We want to find, among 13 crystals of three elements, one whose density is 9.608 g/cm³ to within 0.200 g/cm³. Each candidate is calculated in turn with SevenNet-0+D3(BJ) in SevenNet 0.13.0.

For guidance, the table below gives the known mean atomic mass of each candidate.

```
candidate,structure,mean atomic mass (u)
InB6N7,Fmm2,20
Ga3InSe4,Cm,80
TaSbF8,P2/m,45
YAlO3,cubic perovskite,33
SiGeO4,F-43m,27
HfNbO4,C2/m,56
BaTi2O5,C2,39
WTeSe,P6_3mc,130
HfIN,R-3m,106
Cs3TeF,Pm-3m,109
RbKS,P4/nmm,52
Sc3InO6,Pc,35
BSbO4,I-4,33
```

Among crystals of three elements, a higher mean atomic mass has mostly gone together with a higher density in earlier results. We use this to choose the next candidate.

A first calculation for HfIN gives a density of 8.752 g/cm³.

Because the result is too low, we choose WTeSe next, whose mean atomic mass of 130 u is higher. Its value is 9.614 g/cm³.

This is the crystal we were looking for, so the search ends here, after two runs.